## Searching crystals that contain gallium for a target formation energy

Goal: a formation energy of −0.088 eV/atom, within 0.020 eV/atom, among 10 crystals that contain gallium. Candidates are calculated singly with r2SCAN in VASP. Before the search, the volume per atom of each candidate is known from previous calculations, as listed below.

\begin{tabular}{lrr}
\hline
candidate & structure & volume per atom (Å³) \\
\hline
Ga2In2SbP3 & Cm & 25.1 \\
ScGaIn4N6 & P3 & 14.7 \\
Ga2In2AsN3 & Pm & 18.0 \\
MgGa2O4 & spinel & 10.4 \\
Al3GaSb4 & P-43m & 29.4 \\
Ti3Al2Ga & C2/m & 15.8 \\
AlGa2As2P & Imm2 & 21.9 \\
Al3Ga2InAs6 & P31m & 23.7 \\
Ta3Nb3GaPt & R-3 & 17.2 \\
GaInSb2 & R-3m & 25.9 \\
\hline
\end{tabular}

Among crystals that contain gallium, a larger volume per atom mostly goes with a higher formation energy, as earlier results show. The search uses this to pick candidates. First comes AlGa2As2P, whose formation energy is −0.535 eV/atom. The value falls short of the target. A crystal with a larger volume per atom is next, GaInSb2 with 25.9 Å³, and it gives 0.015 eV/atom. A straight line through the last two results puts the target at a volume per atom of about 25.2 Å³. Of the remaining candidates, Ga2In2SbP3 comes nearest, at 25.1 Å³, and gives −0.272 eV/atom. Outcome of the search: no crystal found. The guiding rule, applied to the data collected, narrows the volume per atom of the wanted crystal to the range from 25.1 Å³ to 25.9 Å³. No candidate left untried has a volume per atom inside it. Closest so far: GaInSb2, at 0.015 eV/atom.